The workflow varies the share of Ge replaced by Hf for SiGe2SnO8 (Imm2). It stops when the calculated mean nearest-neighbour distance is within 0.0030 Å of 1.9025 Å. All runs use MACE-MPA-0 in MACE. Only the settings 0, 25, 50, 75 and 100 % are available for runs.

A first calculation is made at 50 %. It returns 1.8761 Å. This value is too low. A single run does not show which direction raises it. A second run is therefore made at 75 %. It gives 1.9008 Å. The result matches the target of 1.9025 Å within the tolerance. No further runs are needed.